### The band gap of crystals of space group Pa-3 and the search for a given value

Among 10 crystals of space group Pa-3, I looked for one with a band gap of 7.03 eV, within 0.30 eV, calculating the band gap with LDA in the unnamed code for one candidate at a time. Each candidate's mean atomic mass, known in advance, is given below:

```
candidate	mean atomic mass (u)
PtAs2	114.97
SnO2	50.24
GeI4	116.05
PtSb2	146.20
MgO2	18.77
MgF2	20.77
ZnO2	32.46
AuSb2	146.83
ZnSe2	74.44
CO2	14.67
```

The search was guided by a trend seen in earlier results for crystals of space group Pa-3, namely that a higher mean atomic mass mostly comes with a smaller band gap.

The first calculation, for ZnSe2, gave 0.65 eV. This value is too low. A lower mean atomic mass was called for, so I chose MgO2, at 18.77 u, which gave 4.13 eV. The result being too low, the next candidate was CO2, which has a lower mean atomic mass (14.67 u). It gave 6.81 eV. The search can stop here, as this crystal matches the target value, 7.03 eV.